We searched 12 crystals of four elements for one with an effective electron mass of 1.303 mₑ, within 0.020 mₑ, computing the effective electron mass of each candidate in turn with LDA in FLEUR MaX-R8.1. The crystal structures had been relaxed beforehand with PBEsol.

The table below lists the band gap of each candidate, as known from earlier calculations.

| candidate | structure | band gap (eV) |
|---|---|---|
| Al3BAs2P2 | P3m1 | 0.6 |
| Sc2Al2InN5 | R-3m | 1.3 |
| LaYAl2O6 | R32 | 4.5 |
| MgPb2TeSe2 | P-3m1 | 0.3 |
| Al2GaSbAs2 | I-4m2 | 0.8 |
| CdPbSeS | R3m | 0.4 |
| GaB2PN2 | I-4m2 | 0.8 |
| HfZn2GeO6 | R3 | 3.0 |
| SrCaAsI | Pmm2 | 0.5 |
| Cs2MgZnF6 | Fm-3m | 5.3 |
| YScGa2N4 | R-3m | 0.6 |
| NaLaMg4Bi4 | P2/m | 0.5 |

Earlier results for crystals of four elements show that those with a larger band gap mostly have a larger effective electron mass, which guides the choice among these candidates.

For Al2GaSbAs2, the first candidate, the effective electron mass is 0.063 mₑ. The result is under the target, so the next choice was LaYAl2O6, with its larger band gap of 4.5 eV. It gives 1.289 mₑ. With this the target of 1.303 mₑ is met within the tolerance, and this crystal is the answer.